## Tuning the density of SiGe (R-3m) by biaxial strain in the (0001) plane

We look for the biaxial strain in the (0001) plane that brings the density of SiGe (R-3m) to 3.71 g/cm³, to within 0.01 g/cm³, calculating with PBE in CP2K. Only the settings -2, -1, 0, +1 and +2 % were available for the calculations.

At +1 %, the first calculation gives 3.73 g/cm³.
The value so far is too high. Since stretching a crystal usually lowers its density, the next setting should lie on the side that corrects this, so we try +2 %, which gives 3.67 g/cm³.
Neither +1 % nor +2 % brings the result within the tolerance, although the target of 3.71 g/cm³ lies between the two, and no setting sits between them. The best we can do is +1 %, which gives 3.73 g/cm³. Drawing a straight line between the two results, the target would be reached at about +1.3 %.